On the biaxial strain in the (001) plane required for a prescribed minimum direct gap of MgO (rock salt)

Using FLEUR at the PBE level, we search for the biaxial strain in the (001) plane at which the minimum direct gap of MgO (rock salt) equals 4.742 eV within 0.010 eV. The available runs are restricted to settings of -2.4, -1.6, -0.8 and 0 %.

A first calculation is made at 0 %, giving 4.495 eV.
A result that is too low at the outermost setting leaves only one direction open. The subsequent run therefore used -1.6 %, for which the value was 4.657 eV.
A linear estimate from the last two runs gives about -2.44 %. The nearest setting that can be used is -2.4 %, yielding 4.736 eV.
The value thus meets the target of 4.742 eV within the stated tolerance, and the search ends here after three runs.